Problem: for PbSe (single layer), which biaxial strain in its plane brings the minimum direct gap to 0.920 eV within 0.010 eV? Each trial is an LDA calculation in CP2K. Runs are possible only at -2, -1, 0, +1 and +2 %.

The first run, at 0 %, gives 1.040 eV.

Too high. A single run does not tell the direction, so we try −2 % as well and get 0.920 eV.

The result meets the target 0.920 eV within the tolerance, so no further run is needed.